### Search across bismuth-doped crystals for a given change in volume per atom

This workflow searches 12 bismuth-doped crystals for a change in volume per atom of 5.15 %, accepting results within 0.20 %. Each candidate is calculated in turn with MACE-MPA-0 in MACE.

The candidates and their distance to the site's neighbours, as found in earlier calculations, are as follows.

| candidate | crystal structure | defect | mean distance to neighbours (Å) |
|---|---|---|---|
| HgTe | P3_221 | Bi-doped, cell of 24 atoms | 3.08 |
| Nb2CN | R-3m | Bi-doped, cell of 28 atoms | 2.48 |
| Li2TiSiO5 | P4/nmm | Bi-doped, cell of 36 atoms | 2.09 |
| Si3Sn3N8 | Pm | Bi-doped, cell of 28 atoms | 2.19 |
| Ga3SbAs2 | P3m1 | Bi-doped, cell of 36 atoms | 2.70 |
| Si5Sn | P2/m | Bi-doped, cell of 24 atoms | 2.72 |
| GaN | wurtzite | Bi-doped, cell of 36 atoms | 2.25 |
| SiO2 | P6_322 | Bi-doped, cell of 36 atoms | 2.17 |
| BeS | zinc blende | Bi-doped, cell of 54 atoms | 2.37 |
| TiO2 | P4_2/mnm | Bi-doped, cell of 24 atoms | 2.28 |
| ZrHf2TiSi4 | Pm | Bi-doped, cell of 32 atoms | 2.83 |
| Cu2Sb | P4/nmm | Bi-doped, cell of 24 atoms | 2.85 |

The choice of candidate is guided by earlier results for bismuth-doped crystals: in these, the distance to the site's neighbours and change in volume per atom mostly move in opposite directions, so a larger distance to the site's neighbours points to a smaller change in volume per atom.

The search starts with Bi-doped BeS. Its change in volume per atom comes out at 1.17 %. As the value falls short of the target, a crystal with a smaller distance to the site's neighbours is chosen next. This is Bi-doped Li2TiSiO5, at 2.09 Å, and the result is 5.08 %. That matches the target within the tolerance, and the search stops.